We ask what shear strain between [11-20] and [1-100] brings the minimum direct gap of GaAs (wurtzite) to 0.772 eV, allowing a deviation of 0.010 eV. The answer is sought through calculations with r2SCAN in VASP 6.6.1. The search is confined to the settings 0, +2.25, +4.5 and +6.75 %, since these are the only ones at which a run can be made.

The search opens with a run at 0 %, which gives 0.942 eV.

The search began at an end of the available settings, where the result proved too high. With every remaining option on the opposite side, the natural next step was +4.5 %, and it produced 0.774 eV. That is close enough to 0.772 eV, so no further run is needed.